The aim was to find the biaxial strain in the (10-10) plane at which AlN (wurtzite) attained an in-plane stress of 6.5 GPa within 0.6 GPa. Calculations were performed with PBEsol in VASP. Only the settings -1.6, -0.8, +0.8 and +1.6 % were available for the calculations.

The starting point was -0.8 %, with a result of -3.2 GPa.

The result was too low, so the next setting was taken on the side indicated by the relation that more stretching needs more tensile stress. +1.6 % was then calculated, giving 6.2 GPa.

The target of 6.5 GPa was thus met within the tolerance, and no further runs were made.